We seek a crystal with a density of 8.227 g/cm³, within 0.200 g/cm³, among 12 crystals that contain vanadium. Each candidate is calculated in turn with optB88-vdW, using SIESTA. The mean atomic mass of each candidate needs no new calculation. It is given in the table below.

| candidate | mean atomic mass (u) |
|---|---|
| ScV2N2Cl (P-6m2) | 35.1 |
| V2CdO6 (C2/m) | 34.5 |
| TaNbV2O8 (C2/m) | 42.0 |
| TaVO5 (I4mm) | 44.6 |
| VN (wurtzite) | 32.5 |
| HfTiV2N4 (P2/m) | 48.0 |
| BiVO4 (I4_1/amd) | 54.0 |
| VW (CsCl type) | 117.4 |
| MgV2ZnF10 (C2) | 27.3 |
| TaVCdO6 (Cm) | 48.9 |
| V2Fe2BiAs (P-4m2) | 82.9 |
| VMo (CsCl type) | 73.4 |

Earlier results for crystals that contain vanadium show that a higher mean atomic mass mostly goes with a higher density. This trend guides the choice of candidates.

The calculation begins with VN and yields 4.986 g/cm³.

The value falls short of the target, so the search moves to a higher mean atomic mass. The next candidate, VMo, has 73.4 u. It yields 8.398 g/cm³.

It meets the target of 8.227 g/cm³ within the tolerance. The search ends after two runs.